The task is to find the shear strain between [11-20] and [1-100] at which GaAlN2 (P3m1) has a band gap of 2.96 eV, within 0.02 eV. I use LDA in SIESTA 5.4.2 for the calculations. You can choose among 0, +2.25, +4.5 and +6.75 %, since these are the settings at which runs can be done.

I start at 0 % and get 3.21 eV. My first run already used a setting at one end of the range, and its value came out too high. That leaves only settings on one side, so I try +2.25 % next. It gives 3.13 eV. By a straight line through the two most recent points, the target lies at about +7.0 %. At +6.75 %, the closest setting I can use, I get 2.92 eV. +2.25 % and +6.75 % enclose the target, so +4.5 % comes next. It gives 3.03 eV. The target of 2.96 eV falls between the results of the neighbouring settings +4.5 % and +6.75 %, and neither lies within the tolerance. So I end without a match and note +6.75 % as the closest, with 2.92 eV. Drawing a straight line between the two results, I estimate about +5.9 %.